## WMo (Ama2): choosing the biaxial strain in the (010) plane to obtain a given volume per atom

We seek the biaxial strain in the (010) plane at which WMo (Ama2) attains a volume per atom of 16.36 Å³, within 0.02 Å³, using r2SCAN calculations in VASP. Calculations are, however, available only at -0.8, 0, +0.8 and +1.6 %, so the answer must be drawn from these settings alone.

A first calculation at 0 % produces 16.07 Å³. It is known that stretching a crystal usually gives it more volume. As the result obtained so far is too low, the search moves accordingly to +1.6 %, where the value is 16.36 Å³. The search ends at +1.6 %, which gives 16.36 Å³ and thus meets the target of 16.36 Å³. It required two runs.